Finding among films with (100) faces a crystal with a given work function

The target is a work function of 4.6 eV, within 0.1 eV, and the candidates are 12 films with (100) faces. Calculations with PBE in SIESTA 5.4.2 are run for one candidate after another. For each candidate, the mean nearest-neighbour distance is already known from previous calculations and is listed below.

| candidate | crystal structure | film | mean nearest-neighbour distance (Å) |
|---|---|---|---|
| PdPtSi2(100) | Pmn2_1 | 3.6 Å | 2.45 |
| CoNi3PdPt(100) | – | 13 Å, Pd at the surface | 2.51 |
| RbHg2(100) | Imma | 5.3 Å | 3.22 |
| BaY2Si3(100) | – | 8 Å, Y at the surface | 2.79 |
| TiSi2(100) | Fddd | 6.0 Å | 2.50 |
| Ir5Se2O8(100) | – | 11 Å, Se at the surface | 2.03 |
| HfTiN(100) | Cmmm | 7.0 Å | 2.12 |
| Ti2Ga3Ge3(100) | – | 8 Å, Ge at the surface | 2.70 |
| VO2(100) | P4_2/mnm | 9.1 Å | 1.85 |
| TaWMo(100) | Fmm2 | 4.7 Å | 2.55 |
| NbWO4(100) | Cmmm | 14.1 Å | 1.98 |
| HfNi2Si2(100) | I4/mmm | 7.4 Å | 2.37 |

The choice of candidates is guided by earlier results for films with (100) faces: there, a larger mean nearest-neighbour distance mostly comes with a smaller work function.

For the first candidate, HfNi2Si2(100), the calculation gives 4.4 eV.

The last result falls short of the target, so HfTiN(100) is calculated next, with a smaller mean nearest-neighbour distance of 2.12 Å. It gives 2.9 eV.

The result for HfTiN(100) moved away from the target, against the rule of thumb, so the mean nearest-neighbour distance is not all that decides the outcome. The search continues. Because the value is too low, the search turns to VO2(100), which has a smaller mean nearest-neighbour distance (1.85 Å). The calculation gives 5.6 eV.

From the last two points, a straight line predicts a mean nearest-neighbour distance of roughly 1.95 Å. The nearest remaining crystal is NbWO4(100), with 1.98 Å. It yields 4.6 eV.

That meets the target of 4.6 eV within the tolerance, and the search stops after four runs.